### Matching a chosen mean nearest-neighbour distance among crystals of space group C2/m that contain carbon: a worked exercise

We are given 9 crystals of space group C2/m that contain carbon. We look for one whose mean nearest-neighbour distance equals 2.2201 Å to within 0.0200 Å. Each candidate is calculated separately with PBEsol in the unnamed code. We already have the mean atomic mass for each crystal. It is shown in the table.

```
candidate   mean atomic mass (u)
SrC2                        37.2
Zr2Ta5C7                    83.7
Ti3CN2                      30.6
Ge3C                        57.5
HfTi2Nb3C6                  52.1
Mg2ZnC3N6                   19.5
LaCS                        61.0
GeSe4C                      66.8
Ti2CN                       30.4
```

Earlier results for crystals of space group C2/m that contain carbon show a trend. Those with a higher mean atomic mass mostly have a larger mean nearest-neighbour distance. We use this to guide the choice.

A first calculation for Ti3CN2 yields a mean nearest-neighbour distance of 2.1061 Å. The result falls short of the target. The next candidate should have a higher mean atomic mass. We take HfTi2Nb3C6, whose mean atomic mass is 52.1 u, and obtain 2.1779 Å. We draw a straight line through the last two results. It reaches the target near a mean atomic mass of 64.7 u. The closest candidate left is GeSe4C (66.8 u), which gives 2.0400 Å. This is unexpected. The result for GeSe4C is further from the target, although its mean atomic mass pointed the other way. Other factors besides the mean atomic mass must matter. We carry on. We are below the target. We therefore move to a higher mean atomic mass. The candidate Zr2Ta5C7 has 83.7 u and gives 2.2236 Å. The value matches the target within the tolerance. This crystal is the one sought, found after four runs.